## Films that contain platinum: selection by maximum atomic spin moment

Which of 14 films that contain platinum has a maximum atomic spin moment of 0.601 μB, within 0.100 μB? To answer this, the maximum atomic spin moment is calculated for one candidate at a time with PBEsol in VASP.

Known from earlier calculations, the density of states near the Fermi level of the candidates is as follows.

| candidate | crystal structure | film | DOS within 0.2 eV of the Fermi level (states/eV per atom) |
|---|---|---|---|
| MnCoPt2(110) | – | 8 Å, Mn at the surface | 1.2 |
| ZrV2Pt2Si(110) | – | 8 Å, Zr at the surface | 0.7 |
| NiPt(11-20) | WC type | 5.4 Å | 1.8 |
| Ni4PdPt2(11-20) | R3m | 5.3 Å | 1.9 |
| Ni3PdPt(100) | – | 7 Å, Pt at the surface | 1.8 |
| Co4Pd2Pt(100) | – | 10 Å, Pt at the surface | 1.1 |
| Ni6CuPt(111) | – | 8 Å, Pt at the surface | 1.6 |
| CoNiPtRu(110) | P4mm | 5.6 Å | 1.5 |
| NiPtIr(0001) | – | 13 Å, Ir at the surface | 1.6 |
| GdPt3(111) | Cu3Au type | 9.4 Å | 0.9 |
| Fe2CoPt(110) | Pmmm | 8.5 Å | 0.9 |
| FePt2Mo(110) | P4/mmm | 3.8 Å | 0.9 |
| V8Pd5Pt5(001) | – | 7 Å, Pt at the surface | 1.1 |
| Ni4Pt3Ru2(001) | – | 12 Å, Ru at the surface | 1.7 |

Previous results show a trend within films that contain platinum: a higher density of states near the Fermi level mostly goes with a smaller maximum atomic spin moment. The search uses this to choose.

For the first candidate, CoNiPtRu(110), the maximum atomic spin moment comes out as 1.449 μB.

Since the result exceeds the target, the next candidate is Ni4Pt3Ru2(001), with a higher density of states near the Fermi level of 1.7 states/eV per atom. Its result is 0.613 μB.

In total two runs were needed to find the crystal that was looked for.